## Exercise: setting the net spin moment per atom of CrSb2 (Pnnm) by changing the thickness of a film with (010) faces

The goal is to find the thickness of a film with (010) faces that brings the net spin moment per atom of CrSb2 (Pnnm) to 1.12 μB, with a tolerance of 0.01 μB. Each run is an r2SCAN calculation in the unnamed plane-wave code. All calculations start from structures relaxed beforehand with PBE. In this exercise, calculations are limited to 3.4, 6.9, 10.3 and 13.8 Å.

At 3.4 Å, the first calculation gives 1.51 μB. Our first run sat at the end of the range of settings, and its value came out too high. Only settings on one side remain, so we try 6.9 Å next, which gives 1.15 μB.

The last step went the right way but not far enough, so we go on to 13.8 Å. It gives 1.08 μB. With the target bracketed by 6.9 Å and 13.8 Å, the next setting is 10.3 Å. It gives 1.12 μB. This is within the tolerance, so the search ends here.